TiGeO4 (Cmmm): finding the biaxial strain in the (100) plane that gives the wanted band gap

At what biaxial strain in the (100) plane does TiGeO4 (Cmmm) get a band gap of 1.25 eV, within 0.01 eV? Calculations with PBE in VASP 6.6.1 answer that. Settings other than -2, -1, 0, +1 and +2 % could not be run, so only those values are covered.

At 0 %, the first calculation comes out at 1.20 eV. To see which way to go from a value that is too low, a second run at -2 % is needed. It gives 1.31 eV. The last two results, joined by a straight line, hit the target at roughly -0.9 %. So next is -1 %, giving 1.25 eV. That is within tolerance of the target, so the search stops here.